At which strain along [001] under uniaxial stress does the mean nearest-neighbour distance of CdTe (zinc blende) come to 2.8229 Å? The tolerance is 0.0008 Å. Runs are done with Stillinger-Weber in LAMMPS 22 Jul 2025. Calculations can be done for 0, +1, +2 and +3 % and for no other settings.

Starting point: +1 %. Result: 2.8211 Å. The value so far is too low. It is known that stretching a crystal usually moves its atoms apart. So the next setting is +2 %. It gives 2.8251 Å. +1 % and +2 % are adjacent settings. Their results bracket the target of 2.8229 Å. Neither lies within the tolerance. The nearer one is +1 %, giving 2.8211 Å. The target would be reached at about +1.5 % on a straight line between them.